The question was which of 10 crystals that contain hafnium has a volume per atom of 12.85 Å³, to within 0.30 Å³. I calculated the volume per atom for one candidate at a time with PET-OMat-S in UPET. The mean atomic mass of each candidate, which was already available, is shown in the table that follows.

| candidate | mean atomic mass (u) |
|---|---|
| HfVN2 (P-3m1) | 64.4 |
| HfNb2WSi4 (Pm) | 82.6 |
| Hf3RuN4 (R-3m) | 86.6 |
| HfTiNbN3 (I4mm) | 60.2 |
| HfSi4Ge2C3 (I-4m2) | 47.2 |
| HfSnO4 (P-4m2) | 60.2 |
| HfSi2 (Cmcm) | 78.2 |
| HfCrN2 (P3m1) | 64.6 |
| Hf2Ta3 (C2/m) | 180.0 |
| HfAlCu (half-Heusler) | 89.7 |

Within crystals that contain hafnium, earlier results point to a larger volume per atom for those with a higher mean atomic mass in most cases, so I used that as a guide.

The search began with HfVN2, giving 10.66 Å³.

Too low, so I moved to a crystal with a higher mean atomic mass, namely HfAlCu (89.7 u), which gave 17.88 Å³.

A linear estimate based on the last two runs points to a mean atomic mass of about 72.1 u, so I took HfSi2, whose mean atomic mass of 78.2 u is the nearest remaining. It gave 16.42 Å³.

Too high, so I moved to a crystal with a lower mean atomic mass, namely HfCrN2 (64.6 u), which gave 12.76 Å³.

This crystal fits the target, so no further candidates needed checking.